AlGa4As4P (Cm): which biaxial strain in the (001) plane gives a minimum direct gap of 1.170 eV, to within 0.020 eV? Calculations with r2SCAN in the unnamed code should answer this. All crystal structures had first been relaxed with PBEsol. Only 0, +0.75, +1.5 and +2.25 % can be run, and nothing else is available.

At +0.75 % the result is 1.433 eV. Result above target, direction not yet known. A further run at 0 % gives 1.539 eV. The last two runs, joined by a straight line, meet the target at roughly +2.61 %. Using +2.25 %, the nearest available, gives 1.160 eV. Inside the tolerance, so search finished. Total: three runs.